The goal is a Young's modulus of 47.4 GPa, within 3.0 GPa, among 12 crystals that contain zinc. Each candidate is calculated in turn, using SevenNet-0 in SevenNet. The table below lists the formation energy for each candidate, as known from earlier calculations.

```
candidate,formation energy (eV/atom)
Zn2InAgSe4 (I-42m),-0.56
Mg3Zn2CdTe6 (Pm),-0.69
Zn4TeSe3 (P3m1),-0.65
ZnCd2CuO4 (Pm),-0.95
MgZnSe2 (Cm),-0.97
Zr3HfNb2Zn6 (Cmm2),-0.12
MgZn6O7 (Cm),-1.64
MgZn3Cd2O6 (R3),-1.50
MgZnIn4N4F4 (F-43m),-0.80
Mg6Zn3CdO10 (Pm),-2.12
MgZn4CdO6 (R3),-1.59
MgZnGa4N4F4 (F-43m),-1.06
```

Earlier results for crystals that contain zinc show that those with a higher formation energy mostly have a lower Young's modulus. This guides the choice of candidates. We start with ZnCd2CuO4, which gives 54.4 GPa. Above target, so we choose a higher formation energy. MgZnIn4N4F4 (-0.80 eV/atom) gives 68.0 GPa. With MgZnIn4N4F4, the value moved away from the target despite the rule of thumb. Since formation energy does not settle it alone, the search continues. With the result too high, we turn to Zn2InAgSe4, which has a higher formation energy (-0.56 eV/atom). Result: 38.4 GPa. A straight line through the last two results puts the target at a formation energy of about -0.63 eV/atom. Of the candidates left, Zn4TeSe3 comes nearest with -0.65 eV/atom, and it gives 49.4 GPa. With this result, the crystal that was looked for is found after four runs.